Which of the crystals that contain zinc has the wanted elastic constant C13

Which of 14 crystals that contain zinc has an elastic constant C13 of 64.0 GPa, within 3.0 GPa? To find out, we calculate the elastic constant C13 with LDA in VASP for one candidate after another. The mean nearest-neighbour distance of each candidate is known from earlier calculations and is listed below.

```
candidate           mean nearest-neighbour distance (Å)
Na2MgZn (P6_3/mmc)                                 2.92
Zn5TeSe4 (R3m)                                     2.43
ScZnInO4 (R3m)                                     2.01
Zn2SeS (P4/mmm)                                    2.55
ZnO (wurtzite)                                     1.95
Zn5TeS4 (I-4m2)                                    2.34
Zn3TeS2 (P3m1)                                     2.34
ZnSiN2 (P3m1)                                      1.77
MgZnGe2O6 (R3)                                     1.89
Mg2ZnO3 (P-3m1)                                    2.08
ZnCdSeS (R3m)                                      2.38
MgZnSi2O6 (R3)                                     1.80
ZnGeN2 (R3m)                                       1.86
MgZnTe2 (R3m)                                      2.64
```

For crystals that contain zinc, earlier results suggest that a larger mean nearest-neighbour distance usually comes with a lower elastic constant C13, and the search follows this.

First we calculate ZnSiN2, which gives 101.1 GPa. The value is too high, which points to a larger mean nearest-neighbour distance. The next choice, Mg2ZnO3 at 2.08 Å, yields 100.2 GPa. Since the result exceeds the target, the next choice is Zn5TeSe4, whose mean nearest-neighbour distance of 2.43 Å is larger. It yields 40.3 GPa. Too low. Moving to a smaller mean nearest-neighbour distance, the search takes Zn5TeS4, at 2.34 Å, which returns 63.9 GPa. This crystal is the one the search was for. It took four runs to find it.